## Candidate search for a given volume per atom among crystals that contain potassium

Among 8 crystals that contain potassium, one with a volume per atom of 43.1 Å³ ± 0.7 Å³ is sought. Each candidate is calculated in turn, using r2SCAN+rVV10 in the unnamed plane-wave code.

Known mean atomic mass for all candidates:

| candidate | structure | mean atomic mass (u) |
|---|---|---|
| KF | P6_3/mmc | 29.0 |
| KBr | rock salt | 59.5 |
| KBr | CsCl type | 59.5 |
| KScS2 | P4/mmm | 37.0 |
| KCl | rock salt | 37.3 |
| KI | rock salt | 83.0 |
| K2AuH3 | P-3m1 | 46.4 |
| KF | CsCl type | 29.0 |

Earlier results for crystals that contain potassium show that those with a higher mean atomic mass mostly have a larger volume per atom. This guides the choice of candidates.

The first candidate is KF (P6_3/mmc), with a volume per atom of 22.6 Å³.

The value is too low. KBr (rock salt), with a higher mean atomic mass of 59.5 u, comes next and gives 35.0 Å³.

A straight line through the last two results puts the target at a mean atomic mass of about 79.4 u. Nearest among those left: KI (83.0 u), giving 43.0 Å³.

With a target of 43.1 Å³, this crystal meets the criterion, and no further crystals are needed.